# Tuning the volume per atom of ZrWTe3Se (P3m1) by strain along [1-100] under uniaxial stress

Goal: find the strain along [1-100] under uniaxial stress at which the volume per atom of ZrWTe3Se (P3m1) equals 26.398 Å³ to within 0.009 Å³. Method: rev-vdW-DF2 calculations in VASP. Only the following settings can be used in a run: -2.25, -1.5, -0.75 and 0 %.

The first setting tried is 0 %, which gives 26.508 Å³. At this point the result is too high. It is known that stretching a crystal usually gives it more volume. Applying this, the next setting is -1.5 %, and the run gives 26.397 Å³.

This lies within the tolerance around the target, and the search is complete after two runs. If we interpolate between the runs, the setting for exactly 26.398 Å³ is about -1.486 %.